At which pressure does the density of Sn3PbS4 (R-3m) reach 5.791 g/cm³, within 0.030 g/cm³? I answer this with PBE calculations in VASP. The settings I can compute are limited to 0, 1.5, 3, 4.5 and 6 GPa.

At 0 GPa, the result is 5.628 g/cm³. The value so far is too low. Since pressure raises the density, I moved to 3 GPa, which gives 5.922 g/cm³.

Drawing a straight line through the last two results puts the target near 1.7 GPa. At 1.5 GPa, the nearest setting, I obtain 5.780 g/cm³. That is within the tolerance, so the search ends here.